Among 14 crystals of three elements, we seek one whose elastic constant C11 is 218.6 GPa, within 10.0 GPa. Calculations with MACE-MPA-0+D3(BJ) in MACE check the candidates one at a time.

Earlier calculations supply one number per candidate: its mean nearest-neighbour distance. The table gives these numbers.

| candidate | mean nearest-neighbour distance (Å) |
|---|---|
| WSeS (P-3m1) | 2.45 |
| LaSc2N3 (P-3m1) | 2.33 |
| NaTaO3 (R-3) | 2.01 |
| LiInO2 (R-3m) | 2.21 |
| ScAlO3 (P6_3/mmc) | 1.92 |
| TiNiSi (half-Heusler) | 2.38 |
| Zn4TeSe3 (R3m) | 2.47 |
| LiTaN2 (R-3m) | 1.92 |
| CuAgCl2 (P4/mmm) | 2.65 |
| BiAsTe2 (P3m1) | 2.95 |
| GaIn3Te4 (P3m1) | 2.74 |
| Sc3In2N5 (R-3m) | 2.26 |
| Mg2GeO4 (I-42d) | 1.83 |
| Sn5Se2S8 (P3m1) | 2.60 |

Earlier results give a useful hint, at least for crystals of three elements. The mean nearest-neighbour distances and elastic constants C11 mostly move in opposite directions. So a candidate with a larger mean nearest-neighbour distance likely has a lower elastic constant C11.

First up is LaSc2N3, with an elastic constant C11 of 299.2 GPa. The result is above the target. We turn to a crystal with a larger mean nearest-neighbour distance: Sn5Se2S8, at 2.60 Å. Its result is 127.9 GPa. Fitting a straight line to the last two results gives a mean nearest-neighbour distance of about 2.46 Å. So WSeS is next, at 2.45 Å. Its result is 218.2 GPa. This crystal is the one that was sought, and the search stops.